Biaxial strain in the (010) plane and the mean nearest-neighbour distance of Si2GeSn3N8 (Imm2)

The task is to find the biaxial strain in the (010) plane at which the mean nearest-neighbour distance of Si2GeSn3N8 (Imm2) reaches 1.944 Å, within 0.002 Å. PET-OMAD-S calculations in UPET 0.3.1 provide the answer. The available runs cover -2.4, -1.6, -0.8 and 0 % and no settings in between.

The search begins at 0 %, which gives 1.949 Å.

The current result is too high, and stretching a crystal usually moves its atoms apart. The search therefore tries -1.6 % next and obtains 1.932 Å.

From the last two runs, a linear estimate gives about -0.47 %. The closest setting is -0.8 %, and it gives 1.940 Å.

No setting meets the tolerance. The target of 1.944 Å lies between the results for the neighbouring settings -0.8 % and 0 %, but neither result comes close enough. The nearer one is -0.8 %, with 1.940 Å, and a straight line between the two results reaches the target at about -0.44 %.